At what strain along [010] under uniaxial stress does the mean nearest-neighbour distance of Nb2W2As3P5 (Cm) reach 2.4690 Å, within 0.0005 Å? We answer this with PBEsol calculations in VASP. Runs are limited to -2, -1, 0, +1 and +2 %, and no intermediate settings are available.

At +2 %, the starting point, the result is 2.4748 Å. Physically, stretching a crystal usually moves its atoms apart. As the value so far is too high, the next run was made with 0 %, which yields 2.4690 Å. This agrees with the target of 2.4690 Å within the tolerance, and the search ends after two runs.